# Searching over the strain along [100] under uniaxial stress for a target density in Nb2Se3 (P2_1/m)

For Nb2Se3 (P2_1/m), which strain along [100] under uniaxial stress gives a density of 7.21 g/cm³, to within 0.01 g/cm³? Calculations with PET-OMAD-S, run in UPET, will tell us. Calculations can only be run at the following settings: -2.4, -1.2, 0, +1.2 and +2.4 %.

We start at 0 %, which gives 7.15 g/cm³. Our value is too low. It is known that stretching a crystal usually lowers its density, so the search continues with -1.2 %. This gives 7.18 g/cm³. A straight line through the last two runs reaches the target at about -2.4 %. The nearest available setting is -2.4 %, which gives 7.22 g/cm³. This result is close enough to the target, so no further runs are needed.

The runs discussed so far are summarised below, in the order in which they were performed.

```json
[
  {"strain (%)": 0, "density (g/cm³)": 7.15},
  {"strain (%)": -1.2, "density (g/cm³)": 7.18},
  {"strain (%)": -2.4, "density (g/cm³)": 7.22}
]
```